Crystals that contain germanium: screening by formation energy

Which of 12 crystals that contain germanium has a formation energy of −0.8495 eV/atom, within 0.1000 eV/atom? The formation energy is calculated with PBEsol in Quantum ESPRESSO 7.5, one candidate at a time. The table lists the mean nearest-neighbour distance of every candidate, taken from earlier calculations.

| candidate | mean nearest-neighbour distance (Å) |
|---|---|
| ScGe (Cmcm) | 2.664 |
| Hf3GeO8 (P-4m2) | 2.005 |
| Ni2Pt2SiGe3 (Pm) | 2.373 |
| CaGaGeH (P3m1) | 2.077 |
| Si3Ge2SnN8 (C2) | 1.772 |
| Si3GeO8 (Cmmm) | 1.781 |
| Ge2Pb (P-3m1) | 2.535 |
| TiSi2GeO8 (Imm2) | 1.790 |
| ZrHfTiGeO8 (P2) | 1.929 |
| Ta3V3GaGe (R3) | 2.527 |
| GePb2 (fluorite) | 3.067 |
| In2Ge2O7 (C2/m) | 1.822 |

In earlier results for crystals that contain germanium, those whose mean nearest-neighbour distance is larger mostly have a higher formation energy. The selection follows this rule, restricted to crystals that contain germanium. The search begins with ZrHfTiGeO8, whose formation energy comes out at −2.9499 eV/atom. Below target, so a larger mean nearest-neighbour distance is needed. ScGe, at 2.664 Å, gives −0.9105 eV/atom. This crystal is the one sought, and the search ends after two runs.